### Crystals that contain silver: locating a target bulk modulus

The target is a bulk modulus of 104 GPa, within 3 GPa, among 13 crystals that contain silver. Each candidate is calculated in turn with PET-MAD-S 1.6, using UPET. From earlier calculations, the formation energy of every candidate is already known:

| candidate | structure | formation energy (eV/atom) |
|---|---|---|
| Li2AlAg | Heusler | −0.114 |
| K5AgTe3 | P-62m | −0.977 |
| AlCuAg2 | I-4m2 | −0.006 |
| BaLaAg4 | F-43m | −0.154 |
| TiAl2Ag | P-6m2 | −0.180 |
| AlCu2Ag | P3m1 | −0.061 |
| Li4Mg8GaAg3 | Pm-3m | −0.210 |
| Na4Ag4Te2SeS | I4mm | −0.690 |
| InAg2Sb | P-6m2 | 0.044 |
| Al2CuAg2 | Immm | 0.007 |
| Zn2AlAgSe3S | Cm | −0.834 |
| Cu3AgHg2Sn2Te8 | C2 | −0.192 |
| SrAgSeBr | P4/nmm | −1.465 |

Earlier results for crystals that contain silver show that those with a higher formation energy mostly have a higher bulk modulus. This guides the choice among the candidates.

For TiAl2Ag, the first candidate, the calculation gives 94 GPa.

The value is below the target. A candidate with a higher formation energy, AlCuAg2 at −0.006 eV/atom, gives 104 GPa.

With this result, the crystal sought has been found, and the search stops after two runs.